The volume per atom of Ga3AlAs4 (Amm2) should come to 22.6 Å³, within 0.1 Å³. I searched for the pressure that does this, using PBE in GPAW 26.7.0. We can only run it at 0, 2, 4, 6 and 8 GPa.

The first run, at 8 GPa, gave 21.6 Å³. The value so far is too low. We know that pressure lowers the volume per atom. So I tried 6 GPa next. It gives 22.1 Å³. Drawing a straight line through the last two points gives about 4.0 GPa. The closest I could run was 4 GPa, which gave 22.6 Å³. This lies within the tolerance of the target. The search took three runs.

This table sums up the runs above, in order.

\begin{tabular}{lr}
\hline
pressure (GPa) & volume per atom (Å³) \\
\hline
8 & 21.6 \\
6 & 22.1 \\
4 & 22.6 \\
\hline
\end{tabular}